Screening of crystals of space group Pm-3m that contain nitrogen for a target value of mean nearest-neighbour distance

For 13 crystals of space group Pm-3m that contain nitrogen, the task is to find one whose mean nearest-neighbour distance equals 2.407 Å within 0.020 Å, by calculating the mean nearest-neighbour distance of single candidates in GPAW 26.7.0 with PBE.

The candidates and their previously known mean atomic masses are as follows.

\begin{tabular}{lr}
\hline
candidate & mean atomic mass (u) \\
\hline
ZrNb3N4 & 53.25 \\
Y4PN3 & 53.58 \\
TiNb3N4 & 47.83 \\
Fe3RhN & 56.89 \\
Ca3TlN & 67.72 \\
Cr3InN & 56.96 \\
Hf3TiN4 & 79.92 \\
HfNb3N4 & 64.15 \\
Pb3BiN & 168.92 \\
Ta4C3N & 96.73 \\
Hg3NF3 & 96.11 \\
Fe3NiN & 48.05 \\
Hf4C3N & 95.50 \\
\hline
\end{tabular}

The choice of candidates is guided by earlier results for crystals of space group Pm-3m that contain nitrogen, in which a higher mean atomic mass mostly goes with a larger mean nearest-neighbour distance.

The search begins with Fe3RhN, giving 2.087 Å.

Being below the target, the result points to a higher mean atomic mass. For Ta4C3N (mean atomic mass 96.73 u), the calculation gave 2.232 Å.

To bring the value up, the next pick had a higher mean atomic mass. It was Pb3BiN, whose mean atomic mass was 168.92 u, and the result was 2.769 Å.

After three runs, the search was concluded. According to the guiding rule and the values computed so far, a suitable crystal would be expected to have a mean atomic mass in the range from 96.73 u to 168.92 u. None of the remaining candidates lies in this range. Of the crystals examined, Ta4C3N came closest, with 2.232 Å.